Among 15 crystals of space group P4/mmm that contain ruthenium, we look for one with a formation energy of -0.181 eV/atom within 0.030 eV/atom. r2SCAN calculations in GPAW 26.7.0 handle one candidate after the other.

The table below shows the mean nearest-neighbour distance of each candidate, as found in earlier calculations.

```
candidate	mean nearest-neighbour distance (Å)
Al2Ru	2.537
TiTa2Nb2Ru5	2.691
TiNb4Ru5	2.715
Al6CoPtRu4	2.555
ZrHfRu4Si4	2.490
TiNbRu2	2.675
Nb2Ru9Mo	2.708
TiNbAl2Ru4	2.642
PtRu	2.717
TaNbRu6	2.739
ZnRu2Ge	2.576
TiAl2Ru3	2.608
TiTaRu2	2.683
NiRuSi2	2.459
IrRu	2.696
```

In earlier results, crystals of space group P4/mmm that contain ruthenium whose mean nearest-neighbour distance is larger mostly show a formation energy that is higher. The choice of candidates relies on this. The first candidate is TiTa2Nb2Ru5, with a formation energy of -0.411 eV/atom. Since the value is too low, we move to a larger mean nearest-neighbour distance and calculate TaNbRu6 (2.739 Å), which yields -0.176 eV/atom. This crystal meets the target, and the search ends.